Adjusting the share of K replaced by Rb to obtain a given transverse speed of sound in KF (rock salt)

The aim here is to find the share of K replaced by Rb that gives KF (rock salt) a transverse speed of sound of 2.410 km/s within 0.040 km/s. All calculations were done with PBEsol in Quantum ESPRESSO 7.5. Only 0, 25, 50, 75 and 100 % can be used as settings.

Starting at 0 %, I obtain 2.659 km/s.

First run: an extreme setting, and the value is too high. There is nothing further out in that direction, so the search moves the other way. 50 % gives 2.202 km/s.

Drawing a straight line through the two most recent results puts the target at roughly 27 %. The nearest setting I can use is 25 %. It gives 2.400 km/s.

The value is within the tolerance, so the search was complete after three runs.